## The work function of Hf2Ga (I4/mcm) as the thickness of a film with (101) faces is varied

We sought the thickness of a film with (101) faces at which the work function of Hf2Ga (I4/mcm) reaches 3.803 eV, within 0.007 eV. The work function was calculated with PBEsol in GPAW. Structural relaxation had been done with PBE before these calculations. Only 4.2, 6.2, 8.3 and 10.4 Å are available as settings for the runs.

At 4.2 Å, the result is 3.987 eV. The first run, at one end of the range of settings, gave a value above the target. All remaining settings lay on one side of it. We therefore ran 8.3 Å next, which gave 3.799 eV. The result is close enough to 3.803 eV, so no further runs were needed.